Screening point defects in crystals that contain silicon for a wanted defect formation energy

We have 10 point defects in crystals that contain silicon and want the one whose defect formation energy is 2.43 eV, within 0.20 eV. Each candidate gets its own LDA calculation in SIESTA, one after another.

From earlier calculations we already know the maximum shift of a host atom of each candidate, which is listed here:

| candidate | crystal structure | defect | max. shift of a host atom (Å) |
|---|---|---|---|
| Si7Sn | P-43m | Si-on-Sn antisite, cell of 32 atoms | 0.166 |
| SiGe5N8 | R-3m | N vacancy (next to 4 Ge), cell of 27 atoms | 0.164 |
| SiC | P3m1 | Si vacancy (site 1 of 5), cell of 39 atoms | 0.289 |
| HfPtSi | half-Heusler | Si vacancy, cell of 23 atoms | 0.070 |
| SiO2 | P4_2/mnm | Si vacancy, cell of 23 atoms | 0.121 |
| Si3SnO8 | Cmmm | Si vacancy (site 1 of 2), cell of 23 atoms | 0.249 |
| Zn4SiGeO8 | I-4 | O vacancy (next to 1 Si), cell of 27 atoms | 0.391 |
| SiSn3O8 | Cmmm | O vacancy (next to 3 Sn), cell of 23 atoms | 0.256 |
| Si3N4 | I-43d | H interstitial, cell of 29 atoms | 0.091 |
| Mg8SiGe3 | Pm-3m | Ge interstitial, cell of 25 atoms | 0.067 |

We lean on earlier results for point defects in crystals that contain silicon here, which show that those with a larger maximum shift of a host atom mostly also have a higher defect formation energy. First up is the Ge interstitial in Mg8SiGe3, which gives 1.54 eV. Since that is too low, the H interstitial in Si3N4, with a larger maximum shift of a host atom of 0.091 Å, is next. Result: 2.56 eV. With that result, close to 2.43 eV, this crystal is the one the search was looking for.